This section searches for the strain along [010] under uniaxial stress that gives ScNbPb2O6 (Pmm2) a uniaxial stress of 3.580 GPa, with a tolerance of 0.300 GPa. All runs use LDA, as implemented in SIESTA. Calculations are available only at -1.6, -0.8, +0.8 and +1.6 %.

The search begins at +0.8 %, with a result of 1.772 GPa.

So far the value is too low. The next setting, +1.6 %, is chosen on the side indicated by the fact that more stretching needs more tensile stress, and it gives 3.422 GPa. This meets the target of 3.580 GPa within the tolerance, and no further runs are needed.